The task is to determine the strain along [010] under uniaxial stress that brings the volume per atom of Si3Ge5 (Cm) to 21.353 Å³, allowing a deviation of 0.020 Å³. Each run is a Tersoff calculation in LAMMPS 22 Jul 2025. Consider only -3, -2, -1 and 0 %, since runs at any other setting are not possible here.

The first run, at 0 %, gives 21.602 Å³.

The current result is too high. It is known that stretching a crystal usually gives it more volume. The search therefore moves to -2 %, which gives 21.364 Å³. Since this agrees with the target 21.353 Å³ within the tolerance, the search stops here.